I want to find the pressure at which V6As5P (P-62m) has a lattice parameter a of 5.4978 Å, to within 0.0060 Å. The runs use PBEsol in GPAW. For reference, the settings that can be run are 0, 1.5, 3 and 6 GPa. Values in between cannot be computed directly.

At 0 GPa the result is 5.5595 Å.

The value so far is too high. Since pressure usually shortens the lattice parameters, the next run moves to 1.5 GPa, which gives 5.5297 Å.

The straight line through the two latest points crosses the target at roughly 3.1 GPa. At 3 GPa, the nearest setting, the value is 5.5006 Å.

That is close enough to the target of 5.4978 Å, and the search stops after three runs.